Search over biaxial strain in the (001) plane for ZrSO (P2_13). Goal: band gap = 2.311 eV within 0.006 eV. Runs: PBEsol, GPAW 26.7.0. Runs are available only at 0, +0.75, +1.5 and +2.25 %.

Start at 0 %. Result: 2.351 eV. Result of the first run is above the target. That run already sat at the limit of the range, so the search can only move one way. +0.75 % gives 2.307 eV. This is within the tolerance around the target of 2.311 eV, so the search ends here after two runs.